# Finding the biaxial strain in the (001) plane that gives In6Bi5Sb (Pmm2) a chosen volume per atom

We want the biaxial strain in the (001) plane at which In6Bi5Sb (Pmm2) has a volume per atom of 30.72 Å³. A deviation of up to 0.03 Å³ is acceptable. The calculations use PBE in VASP. Only the settings -1, 0, +1 and +2 % are open to us.

The search starts at 0 %, which gives 30.87 Å³. At this point the value is too high. A known fact helps here: stretching a crystal usually gives it more volume. It points the search toward −1 %. The value for −1 % is 30.72 Å³. The target was 30.72 Å³. This result lies within the tolerance, so we stop after two runs.